## Finding the pressure that gives V2GeO (Cmmm) a chosen density

At which pressure does the density of V2GeO (Cmmm) reach 6.81 g/cm³, within 0.03 g/cm³? We answer this with PBEsol calculations in VASP. The setting must come from the list 0, 4, 8, 12 and 16 GPa, as these are the only values at which a run is possible.

We start the search at 0 GPa, which gives 6.48 g/cm³. The value so far is too low. Since pressure raises the density, the next run moves to 8 GPa, which gives 6.83 g/cm³. With this value inside the tolerance, the search stops. It takes two runs in all. An interpolation between the runs puts the exact value of 6.81 g/cm³ near 7.54 GPa.